### Finding the biaxial strain in the (001) plane that gives SiO2 (Ima2) a chosen density

Task: find the biaxial strain in the (001) plane that gives SiO2 (Ima2) a density of 1.92 g/cm³, within 0.01 g/cm³. The answer comes from PBEsol calculations done in VASP 6.6.1. A run can be set up at -3.6, -2.4, -1.2 and 0 %, but not at any other setting.

The first setting is -3.6 %, and it gives 1.97 g/cm³. The current result is too high, and stretching a crystal usually lowers its density. The search therefore continues with -2.4 %, which gives 1.92 g/cm³. This is within the tolerance, and the search ends after two runs.